On finding a specified change in volume per atom among point defects in crystals that contain sulfur

One of 17 point defects in crystals that contain sulfur is to be identified whose change in volume per atom comes to 2.5 %, within 0.2 %. The candidates are calculated in turn with SevenNet-l3i5+D3(BJ) in SevenNet 0.13.0. Earlier calculations provide the distance to the site's neighbours for all candidates. These values are collected below.

\begin{tabular}{lrrr}
\hline
candidate & crystal structure & defect & mean distance to neighbours (Å) \\
\hline
Zn2SeS & R3m & P-doped, cell of 28 atoms & 2.30 \\
Cu3PS4 & Pmn2\_1 & Te-doped, cell of 32 atoms & 2.50 \\
In2SeS & P6\_3mc & N-doped, cell of 32 atoms & 2.14 \\
WMoTe2S2 & P3m1 & P-doped, cell of 24 atoms & 2.42 \\
Ga4Te2SeS & P3m1 & Si-doped, cell of 32 atoms & 2.52 \\
W3MoS8 & Pmm2 & Br-doped, cell of 24 atoms & 2.59 \\
Ga2In2Te3S & P3m1 & 12.5\% Mg & 2.60 \\
GaIn3Se2S2 & Pm & 12.5\% Br & 2.81 \\
MoSnS4 & P-6m2 & Sb-doped, cell of 24 atoms & 2.57 \\
HfSnSeS3 & P3m1 & Nb-doped, cell of 24 atoms & 2.57 \\
Zr2Sn2SeS7 & P3m1 & Al-doped, cell of 36 atoms & 2.45 \\
Ga8Se5S3 & Cm & Br-doped, cell of 32 atoms & 2.65 \\
Sn3Se4S2 & P3m1 & 6.25\% Bi & 2.84 \\
Li2CdSnS4 & Pmn2\_1 & Cl-doped, cell of 32 atoms & 2.59 \\
Sn2Se3S & P3m1 & N-doped, cell of 24 atoms & 2.19 \\
WMoSe2S2 & Pm & 25\% Re & 2.45 \\
W4SeS7 & Pm & 14.3\% P & 2.43 \\
\hline
\end{tabular}

For point defects in crystals that contain sulfur, previous calculations indicate that the change in volume per atom is mostly larger where the distance to the site's neighbours is larger. The candidates are selected on this basis. The first calculation, for Ga2In2Te3S with 12.5% Mg, yields a change in volume per atom of -0.8 %. Too low a result calls for a larger distance to the site's neighbours. The candidate Sn3Se4S2 with 6.25% Bi, at 2.84 Å, gives 2.6 %. The crystal sought has thereby been found, after two runs in total.